Goal: pick, from 12 crystals of three elements, a crystal with a density of 4.019 g/cm³ within 0.200 g/cm³. The density comes from PBEsol runs in Quantum ESPRESSO 7.5, one candidate at a time. Below, the table shows the mean atomic mass already available for all candidates.

| candidate | structure | mean atomic mass (u) |
|---|---|---|
| Al4Sb3P | P-43m | 63.02 |
| TiCO4 | Cmmm | 20.65 |
| Al4Sb3As | P-4m2 | 68.52 |
| BaPbSe2 | P4/mmm | 125.62 |
| Ga4BiAs3 | P-43m | 89.08 |
| MgAuAs | P6_3mc | 98.73 |
| La3In4Ge | I4/mcm | 118.58 |
| Hf3PbB | Pm-3m | 150.70 |
| B6PN5 | Cm | 13.82 |
| TaMoC2 | P-6m2 | 75.23 |
| Hf3GeO8 | Pm-3m | 61.34 |
| Pd2SiGe | P2_1/m | 78.39 |

Earlier results for crystals of three elements show that a higher mean atomic mass mostly goes with a higher density. This guides the choice of the next candidate. First, Ga4BiAs3 yields 5.969 g/cm³. Above target. Next comes Al4Sb3P, with a lower mean atomic mass (63.02 u), and the result is 3.921 g/cm³. This crystal satisfies the target of 4.019 g/cm³ within the tolerance, and the search closes after two runs.